The question here is which of 10 crystals of space group I4/mmm that contain silver has a c-axis product of resistivity and mean free path of 8.2 ×10⁻¹⁶ Ω m², within 0.1 ×10⁻¹⁶ Ω m². The c-axis product of resistivity and mean free path is calculated one candidate at a time with r2SCAN in the unnamed plane-wave code.

The table below lists the volume per atom of each candidate, taken from earlier calculations.

```
candidate  volume per atom (Å³)
AgPd3                      15.5
CaAg2Ge2                   20.4
Cu2AgAu                    14.4
Al3Ag                      16.5
Cu2AgPt                    13.8
Ag3Au                      17.3
Ag3Pd                      16.6
InCuAg2                    16.9
Cu2Ag                      13.4
CuAg2                      15.4
```

For crystals of space group I4/mmm that contain silver, previous calculations suggest that a larger volume per atom usually goes together with a larger c-axis product of resistivity and mean free path. The search made use of this trend.

For the first candidate, CuAg2, the calculated c-axis product of resistivity and mean free path is 8.5 ×10⁻¹⁶ Ω m².

This is too high, so the next candidate has a smaller volume per atom: Cu2AgAu, with 14.4 Å³. It gives 8.2 ×10⁻¹⁶ Ω m².

With this value inside the tolerance, this crystal is the one that was looked for.